HfTiPb2O6 (P4mm): the pressure that gives a chosen volume per atom

This section asks which pressure gives HfTiPb2O6 (P4mm) a volume per atom of 13.8 Å³, within 0.1 Å³, and answers it with PBE calculations in VASP. Calculations can be done at 0, 5, 10, 15 and 20 GPa and at no other setting.

A first calculation at 20 GPa yields 12.2 Å³. It is known that pressure lowers the volume per atom. With the current value too low, the search continues at 15 GPa, which yields 12.5 Å³.

Since the last step fell short, the next run goes further, to 5 GPa, and gives 13.2 Å³. A straight line through the two latest results crosses the target near -3.6 GPa. The closest available setting is 0 GPa, and it yields 13.8 Å³. This is within the tolerance, and the search ends.